Here the goal is a uniaxial stress of 4.134 GPa for TiVO4 (P-42_1m), within 0.900 GPa, and the setting to vary is strain along [110] under uniaxial stress. All runs use SevenNet-l3i5 in SevenNet 0.13.0. Settings other than -3, -1.5, +1.5 and +3 % could not be run, so only those values are covered.

At +3 %, the first calculation comes out at 7.635 GPa.

Here the physics helps: more stretching needs more tensile stress. With the current value too high, the search moves to -1.5 %, giving -5.227 GPa.

Linearly, the last two runs point to about +1.8 %. I used +1.5 %, the nearest setting, and got 3.938 GPa.

That is within tolerance of the target, so the search stops here.

All runs in one place, in the order they were done:

| strain (%) | uniaxial stress (GPa) |
|---|---|
| 3 | 7.635 |
| -1.5 | -5.227 |
| 1.5 | 3.938 |